Finding the biaxial strain in the (001) plane that gives LaB3O6 (C2/c) the wanted band gap

We want the biaxial strain in the (001) plane at which LaB3O6 (C2/c) has a band gap of 5.756 eV, within 0.010 eV. The calculations for this are done with r2SCAN in VASP 6.6.1. The crystal structures themselves come from an earlier relaxation with PBEsol, a separate method. For this question, the runs are limited to -1.2, 0, +1.2 and +2.4 %. Other settings cannot be computed here.

We start at 0 % and get 5.696 eV. We are below the target, and one run is not enough to know the direction. So the next run is at -1.2 %, and it gives 5.761 eV. This result is within the tolerance, and we are done after two runs. For exactly 5.756 eV, interpolation between the runs gives a setting of about -1.11 %.